The target is a maximum zone-centre phonon frequency without LO shift of 615.9 cm⁻¹ for NbWO4 (Cmmm), to within 4.0 cm⁻¹. The setting varied is biaxial strain in the (001) plane, and each run uses PBE in the unnamed plane-wave code. Calculations are available only at the following settings: 0, +1, +2 and +3 %.

At 0 %, the starting point, the result is 658.3 cm⁻¹. Too high a value at the very first setting, which lies at one end of the range, leaves settings on one side only. Of these, +1 % is tried next and gives 639.3 cm⁻¹. On a straight line through the previous two results the target falls at about +2.2 %. Running at +2 %, the nearest setting, gives 615.0 cm⁻¹. With that, the result lies within the tolerance, and the search stops after three runs.